Finding the strain along [100] under uniaxial stress that gives Ba3Ti2SnO9 (Cmmm) a chosen mean nearest-neighbour distance

The task is to find the strain along [100] under uniaxial stress at which Ba3Ti2SnO9 (Cmmm) has a mean nearest-neighbour distance of 2.148 Å, to within 0.001 Å. The calculations use rigid-ion Morse in LAMMPS. Only the following settings are available for runs: -2.4, -1.2, 0, +1.2 and +2.4 %.

We begin at 0 % and obtain 2.163 Å. At this stage the value is too high. Physics helps with the next step: stretching a crystal usually moves its atoms apart. We therefore choose -2.4 %, which gives 2.148 Å. The value falls within the tolerance, so no further runs are needed. In all, the search took two runs.